We look for the strain along [001] under uniaxial stress at which SiGeO4 (C222_1) has a maximum zone-centre phonon frequency without LO shift of 1099.6 cm⁻¹, within 0.4 cm⁻¹. The runs use PBEsol in VASP. Only the following settings are available for calculation: -1, 0, +1 and +2 %.

A first calculation at 0 % returns 1094.0 cm⁻¹. Since the value is below the target and one run gives no direction, the next run is at +2 %. The result is 1099.8 cm⁻¹. This meets the target 1099.6 cm⁻¹ within the tolerance. The search ends, having taken two runs. Interpolation between the runs gives about +1.93 % for exactly 1099.6 cm⁻¹.